We searched among 8 crystals that contain arsenic for one with a band gap of 1.5 eV, within 0.1 eV, calculating the band gap with TPSS in VASP for one candidate at a time. The table below lists the formation energy of each candidate, as known from earlier calculations.

```
candidate,structure,formation energy (eV/atom)
GaInAsP,Pmm2,-0.26
Cs3SbAsBr9,P3m1,-1.24
Cs3SbAsI9,P3m1,-0.98
Tl3AsS3,R3m,-0.31
Al2SbAs,R3m,-0.27
Al3AsP2,Imm2,-0.59
MgSiAs2,Pna2_1,-0.34
AlAsO4,I-4,-2.01
```

Since earlier results for crystals that contain arsenic show that a smaller band gap is mostly found where the formation energy is higher, the search was directed accordingly.

The search started with Cs3SbAsI9, whose band gap comes out as 1.7 eV. This is above the target, so we turned to a crystal with a higher formation energy, namely MgSiAs2 (-0.34 eV/atom), which gives 1.5 eV. Its value matches the target of 1.5 eV within the tolerance, so this is the crystal that was sought.